For ZnSe (zinc blende), we seek the share of Se replaced by S that yields a band gap of 1.875 eV to within 0.060 eV, by means of LDA calculations in GPAW 26.7.0. Prior to these calculations, all structures were relaxed using PBEsol. The search is restricted to the discrete settings 0, 25, 50, 75 and 100 %.

A first run is performed at 100 % and gives 2.014 eV.

With the extreme setting yielding an excessive value in the first run, the remaining candidates all lie on a single side. The subsequent calculation at 75 % returns 1.720 eV.

The target of 1.875 eV lies between the results for the adjacent settings 75 % and 100 %, yet neither falls within the tolerance. The closer of the two is 100 %, at 2.014 eV, and linear interpolation places the target at approximately 88 %.